### Finding the strain along [001] under uniaxial stress that gives GaIn5As5N (Cm) the transverse strain I want

The question is at which strain along [001] under uniaxial stress the transverse strain of GaIn5As5N (Cm) reaches -0.199 %, within 0.050 %, and PET-OMat-S calculations in UPET 0.3.1 are used to find it. Only -1.5, -0.75, +0.75 and +1.5 % are available as settings for the runs.

Starting at +1.5 %, the calculation yields -0.458 %. The value so far is too low, and since a crystal that is stretched in one direction usually shrinks across it, the next setting to try is +0.75 %, which gives -0.230 %. That meets the target within the tolerance, so we can stop here.